# Which of the crystals with the half-Heusler structure has the target minimum optical phonon frequency?

We look for a crystal with a minimum optical phonon frequency of 221.44 cm⁻¹, give or take 6.00 cm⁻¹, among 10 crystals with the half-Heusler structure. The minimum optical phonon frequency is computed for one candidate after another, with PBE in VASP 6.6.1.

From earlier calculations, the mean nearest-neighbour distance is already known for every candidate:

```
candidate  mean nearest-neighbour distance (Å)
KAgO                                     2.658
RuMoSi                                   2.514
CoPtSi                                   2.423
GaCuSi                                   2.517
NiSiGe                                   2.429
AlInAu                                   2.757
NbNiSi                                   2.454
MnAuSb                                   2.791
GaAgSi                                   2.647
GaAuSi                                   2.641
```

In earlier results for crystals with the half-Heusler structure, the ones whose mean nearest-neighbour distance is larger mostly have a minimum optical phonon frequency that is lower, so the mean nearest-neighbour distance is a useful guide here.

The search begins with NbNiSi. Its minimum optical phonon frequency is 250.59 cm⁻¹. The value lies above the target, and RuMoSi, whose mean nearest-neighbour distance of 2.514 Å is larger, is tried next. The result is 220.04 cm⁻¹. That matches the target of 221.44 cm⁻¹, and the search ends after two runs.